The task is to find, among 12 crystals of three elements, a crystal whose mean nearest-neighbour distance is 2.68 Å, within 0.04 Å. Each candidate is calculated in turn with PET-OMat-S as implemented in UPET. As a guide, the known values of the mean atomic mass are listed below for each candidate.

```
candidate,structure,mean atomic mass (u)
NdSmZn2,Heusler,106.34
CaCu2Sb2,P-3m1,82.14
Sn4Se3S,Pm-3m,92.98
ZnFeCo2,P4/mmm,59.77
LiGaSi,half-Heusler,34.92
LaZn3Si2,P6/mmm,65.20
MnCoSb4,P2/m,100.15
MnCoRu2,Imm2,79.00
Mg4GaNi5,P4/m,46.04
TaVC2,P-6,63.98
Ta2VO6,P-42_1m,56.54
HfRuP,P-62m,103.51
```

Earlier results for crystals of three elements show a tendency for the mean nearest-neighbour distance to be larger when the mean atomic mass is higher. This is used to guide the selection. Starting with Ta2VO6, we obtain a mean nearest-neighbour distance of 1.95 Å. Since the result is too low, the next candidate should have a higher mean atomic mass. We choose NdSmZn2, with 106.34 u, and obtain 3.17 Å. The last two results define a straight line that reaches the target at a mean atomic mass of about 86.34 u. The nearest candidate still available is CaCu2Sb2, with 82.14 u, and its result is 2.71 Å. This crystal matches the target of 2.68 Å within the tolerance and is the one that was looked for.